Search for the biaxial strain in the (0001) plane that brings the volume per atom of ZrHfS4 (P-3m1) to 22.209 Å³, within 0.080 Å³, using PBE+D3(BJ) calculations in GPAW. We are restricted to 0, +1.5, +3 and +4.5 %. Any other setting cannot be run.

Run 1, at 0 %, gives 21.659 Å³. +3 % next, because the value is too low and stretching a crystal usually gives it more volume. Result: 22.679 Å³. A straight line through the last two runs reaches the target at about +1.6 %. Nearest available setting is +1.5 %, which gives 22.175 Å³. This is close enough to 22.209 Å³, so the search ends here, after three runs.